Adjustment of share of N replaced by As to a target density in InN (zinc blende)

Calculations with r2SCAN, carried out in VASP 6.6.1, are used to find the share of N replaced by As at which InN (zinc blende) has a density of 6.237 g/cm³, to within 0.070 g/cm³. At settings other than 0, 25, 50, 75 and 100 %, no runs could be done.

A first run is made at 100 %. It gives 5.528 g/cm³.
The value from the first run is too low, and that run used the extreme setting. Accordingly, the search continues on the one remaining side with 75 %, which gives 5.862 g/cm³.
A straight line fitted through the two latest points meets the target near 47 %. The closest setting available, 50 %, yields 6.193 g/cm³.
The result therefore agrees with the target of 6.237 g/cm³ within the tolerance, and no further run is needed.

Each of the runs discussed above appears in the table below, in order of execution.

\begin{tabular}{lr}
\hline
share replaced (\%) & density (g/cm³) \\
\hline
100 & 5.528 \\
75 & 5.862 \\
50 & 6.193 \\
\hline
\end{tabular}